Finding the pressure at which GeTe (R3m) reaches a chosen mean nearest-neighbour distance

For GeTe (R3m), we look for the pressure that brings the mean nearest-neighbour distance to 2.8039 Å, allowing a tolerance of 0.0010 Å. Each run is a calculation with r2SCAN in GPAW 26.7.0. The calculations are limited to a fixed set of settings, namely 0, 1, 2 and 4 GPa, and no values in between are available.

The first run, at 0 GPa, gives 2.8104 Å. The value so far is too high. Since pressure usually brings the atoms closer together, the next setting should lie on the side this indicates, and so we take 2 GPa, which gives 2.7978 Å. If we draw a straight line through the last two points, it meets the target near 1.0 GPa. We take 1 GPa, the closest setting we have, and obtain 2.8037 Å. This result is within the tolerance, so the search is finished.